Screening of crystals that contain bismuth for a target refractive index

The aim was to identify, among 10 crystals that contain bismuth, a crystal whose refractive index equals 2.121 to within 0.020. Calculations at the PBEsol level were run with Quantum ESPRESSO for one candidate at a time. For each candidate, the minimum direct gap was determined in earlier calculations. These values are listed in the following table.

\begin{tabular}{lr}
\hline
candidate & minimum direct gap (eV) \\
\hline
PbBiClO2 (Cmcm) & 1.95 \\
SrBi2O6 (P-31m) & 1.52 \\
Cs2AgBiCl6 (Fm-3m) & 2.65 \\
BiSbO4 (Cmmm) & 1.86 \\
BiSbO4 (C2/c) & 2.75 \\
BiCN2F (Cmcm) & 1.51 \\
Cs2AgBiBr6 (Fm-3m) & 2.22 \\
NbRuBi (half-Heusler) & 1.48 \\
AgBiO2 (P6\_3/mmc) & 1.59 \\
Ba2TaBiO6 (R-3) & 2.54 \\
\hline
\end{tabular}

Earlier results for crystals that contain bismuth show that those with a larger minimum direct gap mostly have a lower refractive index. This is used to guide the choice of candidates.

Ba2TaBiO6 was calculated first, yielding a refractive index of 2.372.

The value exceeds the target. Accordingly, Cs2AgBiCl6, whose minimum direct gap is larger at 2.65 eV, was calculated next and yielded 2.117.

The target of 2.121 is thus met within the tolerance, and the search is concluded after two runs.